Search among crystals that contain gallium by band gap

Calculations with LAK in VASP are made, candidate by candidate, to find which of 14 crystals that contain gallium reaches a band gap of 0.83 eV within 0.20 eV. The calculations were performed on structures relaxed in advance with PBEsol.

The mean atomic mass is already known for each candidate and is listed below.

```
candidate          mean atomic mass (u)
Ga2PN (Pm)                         46.1
AlGaNiPd (P4mm)                    65.5
AlGa2In3N6 (Cm)                    49.6
Y2ScGaN4 (C2/m)                    43.6
Ca2TaGaO6 (I4/m)                   42.7
Sc2GaN3 (Immm)                     33.6
GaFe4Os2Sn (Amm2)                  99.0
GaIn2N3 (P3m1)                     56.9
YGaInSb3 (C2/m)                   106.5
AlGaSbAs (Pmm2)                    73.3
LaGaO3 (I4/mcm)                    51.3
Ga3PN2 (P3m1)                      44.7
MgScGaO4 (R3m)                     29.0
AlGa3As2P2 (Pm)                    56.0
```

A trend is known from earlier results for crystals that contain gallium: a higher mean atomic mass mostly goes with a smaller band gap. It is applied here to guide the choice. The band gap of LaGaO3, taken first, comes out as 4.12 eV. As the last value lies above the target, YGaInSb3, with a higher mean atomic mass of 106.5 u, follows. It yields 0.00 eV. The last two results, joined by a straight line, point to a mean atomic mass of about 95.4 u. The candidate GaFe4Os2Sn, with 99.0 u, lies closest and gives 0.00 eV. As the last value lies below the target, AlGaSbAs, with a lower mean atomic mass of 73.3 u, follows. It yields 0.74 eV. This crystal is therefore the one sought, and the search ends after four runs.